The question here is which biaxial strain in the (0001) plane brings the strain normal to the plane of K2NaCl3 (P-3m1) to 0.7 %, with a tolerance of 0.1 %. The runs were done with PBEsol in VASP. Only the settings -1.5, -0.75, +0.75 and +1.5 % are available for runs.

Starting at +0.75 %, we get -0.7 %.

The value so far is too low. Since a crystal that is stretched in a plane usually gets thinner across it, the next run uses -1.5 %, which gives 1.4 %.

A straight line through the two latest results hits the target at about -0.75 %. The closest setting is -0.75 %, with a result of 0.7 %.

This result is close enough to 0.7 %, so we stop here.